The volume per atom of InNi2 (P6_3/mmc) should come to 14.171 Å³, within 0.030 Å³. I search over the pressure, with PBE in VASP. I have no settings other than 0, 2, 4 and 6 GPa to work with.

I start at 4 GPa. It gives 13.766 Å³. So far the result is too low. I know that pressure lowers the volume per atom. That points to 2 GPa, and there I got 13.954 Å³.

From a straight line through the last two runs: about −0.3 GPa. Next run at 0 GPa, the closest I can use. Result: 14.153 Å³. This result is within the tolerance, so no further runs are needed.